At which biaxial strain in the (001) plane does the density of LaMnAu2 (P4/mmm) reach 12.05 g/cm³, within 0.02 g/cm³? Calculations with PBEsol in Quantum ESPRESSO answer this. Calculations are available only at the following settings: -1, 0, +1 and +2 %.

Starting at 0 %, the run gives 12.17 g/cm³. The value so far is too high. Since stretching a crystal usually lowers its density, the next run moves to +2 %, which gives 11.95 g/cm³. From the last two runs, a linear estimate gives about +1.1 %. The closest available setting, +1 %, yields 12.05 g/cm³. The search is complete, since the result now meets the target of 12.05 g/cm³ within the tolerance. It used three runs.